Among 10 crystals that contain oxygen, a crystal with a band gap of 1.6 eV, within 0.1 eV, was sought. Candidates were calculated one after another with PBE+D3(BJ) in the unnamed code.

Before the search, the volume per atom of each candidate was known from earlier calculations. The values were these.

\begin{tabular}{lrr}
\hline
candidate & structure & volume per atom (Å³) \\
\hline
MgH2O2 & P-3m1 & 7.97 \\
RbCdCO3F & P-6m2 & 14.94 \\
HCO2 & Pbca & 9.81 \\
TiO2 & I4\_1/amd & 11.66 \\
H2C2O & P2\_1 & 10.54 \\
HfO2 & fluorite & 10.88 \\
SnO2 & R-3m & 12.99 \\
PbO & Pmmn & 20.31 \\
InMoSbO6 & P2\_12\_12 & 13.99 \\
Tl2Te2O & P-3m1 & 24.75 \\
\hline
\end{tabular}

In earlier results for crystals that contain oxygen, those with a larger volume per atom had mostly shown a smaller band gap. The candidates were selected on this basis.

1. The search started with MgH2O2, for which the result was 4.5 eV.
2. Since the value was above the target, the search moved to a larger volume per atom with RbCdCO3F, at 14.94 Å³, which gave 1.7 eV.

With this result, the crystal that had been sought was found after two runs.